## Which of the crystals of space group Pbam has the wanted maximum zone-centre phonon frequency without LO shift

Aim: among 8 crystals of space group Pbam, find one with a maximum zone-centre phonon frequency without LO shift of 217.32 cm⁻¹, within 20.00 cm⁻¹. Candidates are calculated one by one with PBEsol in VASP 6.6.1.

Values of volume per atom for the candidates come from earlier calculations and are given below.

| candidate | volume per atom (Å³) |
|---|---|
| Cs2HgSe2 | 39.891 |
| Zn2SiO4 | 9.158 |
| RbTe | 37.947 |
| Cs2HgTe2 | 46.897 |
| BaTa2O6 | 13.800 |
| Ba2PbO4 | 17.538 |
| Ca2PbO4 | 13.708 |
| Cs2HgS2 | 36.163 |

Earlier results for crystals of space group Pbam show that those with a larger volume per atom mostly have a lower maximum zone-centre phonon frequency without LO shift. This guides the choice here, though the rule is drawn from crystals of space group Pbam only.

1. Starting with BaTa2O6, the result is 825.18 cm⁻¹.
2. Since the value is too high, Cs2HgTe2 is chosen for its larger volume per atom of 46.897 Å³. Its result is 204.02 cm⁻¹.

This is the crystal in question, and the search ends.